Finding the right density among crystals that contain aluminium

Among 9 crystals that contain aluminium, is there one whose density comes to 2.6 g/cm³, within 0.2 g/cm³? The density of each candidate is worked out in turn, using MS-B86bl in VASP.

The table below gives the mean atomic mass, already known, for each of the candidates.

<table>
<tr><th>candidate</th><th>structure</th><th>mean atomic mass (u)</th></tr>
<tr><td>Al6SbP5</td><td>P3m1</td><td>36.54</td></tr>
<tr><td>AlIn3P3N</td><td>P3m1</td><td>59.80</td></tr>
<tr><td>AlIn3Sb3N</td><td>P3m1</td><td>93.84</td></tr>
<tr><td>LiAlSe2</td><td>I-42d</td><td>47.97</td></tr>
<tr><td>AlSe</td><td>rock salt</td><td>52.98</td></tr>
<tr><td>Nb2AlN</td><td>R-3m</td><td>56.70</td></tr>
<tr><td>LiAlO2</td><td>I-42d</td><td>16.48</td></tr>
<tr><td>AlNiCuIr</td><td>Pmmm</td><td>85.36</td></tr>
<tr><td>AlIn3As3N</td><td>P3m1</td><td>76.28</td></tr>
</table>

Previous results for crystals that contain aluminium suggest a useful rule: where the mean atomic mass is higher, the density is mostly higher too. The search makes use of this.

1. The search opens with AlIn3As3N, and the result is 5.3 g/cm³.
2. To bring the value down, the next choice has a lower mean atomic mass: AlSe, at 52.98 u, giving 4.4 g/cm³.
3. The last result is too high. Going to a lower mean atomic mass means Al6SbP5, with 36.54 u, and its result is 2.7 g/cm³.

This crystal is the one the search set out to find.